Determination of the number of layers at which BN (P-6m2) attains a target minimum direct gap

We searched for the number of layers that brought the minimum direct gap of BN (P-6m2) to 5.259 eV, within 0.010 eV, using SCAN calculations performed with VASP 6.6.1. The geometries used here were taken from earlier relaxations with rev-vdW-DF2. The grid of settings comprised 1, 2, 3 and 5 layers only.

The search began at 3 layers, where the value was 5.079 eV. The result fell short of the target. With only one point available, the direction of change was unknown, and a further run at 2 layers gave 5.081 eV. Proceeding further in the same direction, to 1 layer, gave 5.254 eV. The value was within the tolerance, and the search was complete after three runs.